Which biaxial strain in the (0001) plane gives AlAgPt3O8 (R3m) a strain normal to the plane of 1.2 % within 0.2 %? Calculations with PBEsol in VASP 6.6.1 answer this. Calculations are available only at -2, -1, +1 and +2 %.

The search begins at +1 %, with a result of -1.1 %.

Because a crystal that is stretched in a plane usually gets thinner across it, a value that is too low points to -2 % as the next setting. That run gives 2.3 %.

A straight line through the last two runs reaches the target at about -1.0 %. The nearest available setting is -1 %, which gives 1.1 %.

This meets the target within the tolerance, which ends the search.